The question is which biaxial strain in the (0001) plane gives WMo3S8 (P-6m2) a band gap of 0.75 eV, with a tolerance of 0.01 eV. Runs with PBE+D3(BJ) in the unnamed code settle it. We can run the calculation only at -1, 0, +1 and +2 %.

The first run, at 0 %, gives 0.77 eV. The result lies above the target. Since a single run does not show the direction, we try +2 % next and obtain 0.62 eV. The target lies between the results at 0 % and at +2 %, so we run next at +1 %, between the two. It gives 0.75 eV. The value falls within the tolerance, which concludes the search.